**Locating the pressure at which InNi2 (P6_3/mmc) attains a target lattice parameter a**

The question addressed is which pressure brings the lattice parameter a of InNi2 (P6_3/mmc) to 4.2060 Å, within 0.0030 Å. Answers are obtained from r2SCAN calculations carried out in VASP 6.6.1. Within this study, a crystal can be evaluated at 0, 2, 4, 6 and 8 GPa only.

Starting at 0 GPa, one obtains 4.2683 Å. The result up to this point is too high. Given that pressure usually shortens the lattice parameters, the setting 4 GPa is examined next. It gives 4.2365 Å. A linear estimate from the two latest runs gives approximately 7.8 GPa. The nearest available setting is 8 GPa, where the result is 4.2077 Å. With this result inside the tolerance, the search is complete after three runs.